### Control of the mean nearest-neighbour distance of ZnTe (zinc blende) by way of the biaxial strain in the (111) plane

The task is to determine the biaxial strain in the (111) plane that brings the mean nearest-neighbour distance of ZnTe (zinc blende) to 2.7067 Å ± 0.0005 Å, by calculations with PBE in SIESTA 5.4.2. Results can be obtained at -1, 0, +1 and +2 %, but not at intermediate settings.

Starting at 0 %, the calculation returns 2.7052 Å. The value so far is too low. Since stretching a crystal usually moves its atoms apart, the next setting is +1 %. It gives 2.7068 Å. This is within the tolerance, and the search ends. For exactly 2.7067 Å, interpolation between the runs suggests a setting of about +0.94 %.